Among 8 crystals that contain arsenic, the search looks for one with a density of 6.191 g/cm³, within 0.090 g/cm³. Each candidate is calculated separately with BEEF-vdW in VASP 6.6.1. The mean atomic mass of each candidate is already known and is listed below.

```
candidate	structure	mean atomic mass (u)
SrMg2As2	P-3m1	57.2
Hg2GeSnAs2P2	C2	100.5
AlIn4As5	R3m	86.1
BaBiAsO6	P312	57.5
Si3As4	P6_3/m	54.8
In5Sb2As3	Imm2	104.2
MgBeGe2As4	I-4	59.8
BSbAsP	R3m	59.6
```

In crystals that contain arsenic, the density is mostly higher when the mean atomic mass is higher, as earlier results show. The search uses this trend to pick candidates. For MgBeGe2As4, the first candidate, the result is 4.282 g/cm³. Too low. The next candidate, Hg2GeSnAs2P2, has a higher mean atomic mass of 100.5 u and gives 6.191 g/cm³. The result is close enough to the target, and the search stops at this crystal.